## Pressure required for a target change in volume per atom in BeAl (WC type)

Target: a change in volume per atom of -2.10 % for BeAl (WC type), within 0.30 %. Parameter: pressure. Method: PBE in Quantum ESPRESSO. Calculations are available only at the following settings: 2, 4, 6 and 8 GPa.

A first calculation at 8 GPa yields -7.23 %. Starting from an end setting gave a result that is too low. The search therefore proceeds in the one direction left open, to 6 GPa, where the result is -5.65 %. A linear estimate from the last two points puts the target near 1.5 GPa. The run at 2 GPa, the closest available setting, gives -2.05 %. The deviation from the target is within the tolerance, which ends the search.